At which share of Ti replaced by Hf does the lattice parameter a of TiSi2 (Fddd) come to 4.8074 Å, within 0.0040 Å? We answer this with PET-MAD-S 1.6 runs in UPET. We can run the calculations only at 0, 8.33, 12.5 and 25 %.

We start at 0 % and get 4.7643 Å. The first run uses a setting at the edge of the range and falls short. With settings left on one side only, the search moves to 8.33 %, which yields 4.7909 Å. The linear estimate from the last two runs points to 13.5 %. We run at 12.5 %, the closest setting we have, and get 4.8047 Å. The value is close enough to 4.8074 Å, so the search closes after three runs.